### Finding the biaxial strain in the (100) plane that gives Sc3AlGa2N6 (Cm) a chosen band gap

Task: find the biaxial strain in the (100) plane that brings the band gap of Sc3AlGa2N6 (Cm) to 2.239 eV. The result may deviate by 0.010 eV. We compute with PBE in Quantum ESPRESSO. We can run the calculation at -0.8, 0, +0.8 and +1.6 %, and at no other setting.

At 0 %, the first run yields 2.421 eV. The value is too high. With one run, the direction is unclear. We add a run at +0.8 %, with result 2.325 eV. From the last two runs, a straight line gives about +1.52 %. We take +1.6 %, the nearest setting. It returns 2.243 eV. The target of 2.239 eV is met within the tolerance. The search stops here.